### Adjusting biaxial strain in the (001) plane in Cu2WS4 (P-42m) until the electronic permittivity matches the target

Target for Cu2WS4 (P-42m): an electronic permittivity of 6.23, within 0.02. I change the biaxial strain in the (001) plane and calculate each setting with PBE+D3(BJ) in the unnamed code. My runs have to be done at one of -3, -1.5, 0, +1.5 and +3 %.

First setting tried: 0 %. Result: 6.41. The value is above the target. To find out which way to move, I ran -3 %, which gives 6.70. A straight line through the last two runs reaches the target at about +1.9 %. The nearest setting available is +1.5 %, which gives 6.31. By a straight line through the last two results, the target lies at about +2.4 %. I ran the nearest setting, +3 %, and got 6.23. This is within tolerance, so the search ends after four runs.